To find the biaxial strain in the (100) plane at which SiGe (Pmma) has a mean nearest-neighbour distance of 2.358 Å, within 0.001 Å, a series of PBEsol calculations was run in GPAW. Only the settings -3, -2, -1 and 0 % were available for the runs.

At -1 %, the first calculation gives a value of 2.377 Å.

At this point the result is too high. It is known that stretching a crystal usually moves its atoms apart. This points the search toward -3 %, where the value is 2.358 Å. The result lies within the tolerance, and the search is complete after two runs.